## Finding the share of S replaced by Se that gives HfS2 (CdI2 type) the wanted density

We want the share of S replaced by Se that brings the density of HfS2 (CdI2 type) to 6.86 g/cm³, allowing 0.07 g/cm³ either way. Calculations with LDA in SIESTA 5.4.2 settle this. The workflow supports runs at 0, 25, 50, 75 and 100 % and at no other settings.

Our first run is at 75 % and gives 7.63 g/cm³. We are above the target but do not yet know which way to go, so we also run at 25 %. That gives 6.91 g/cm³. That is inside the tolerance for a target of 6.86 g/cm³, so we stop after two runs.